# Which strain along [001] under uniaxial stress gives SiBr4 (P2_1/c) the wanted effective hole mass

Search for SiBr4 (P2_1/c): at what strain along [001] under uniaxial stress is the effective hole mass equal to 2.41 mₑ, within 0.01 mₑ? Each run is an r2SCAN+D3(BJ) calculation in GPAW 26.7.0. Runs are available only at -0.75, 0, +0.75 and +1.5 %.

First run: 0 %, giving 2.52 mₑ.

That is too high. One run does not show which way to go. A second run is made at -0.75 %. It gives 2.63 mₑ.

A straight line through the two latest runs meets the target at about +0.75 %. At +0.75 %, the nearest setting, the run gives 2.41 mₑ.

This meets the target of 2.41 mₑ. No further runs.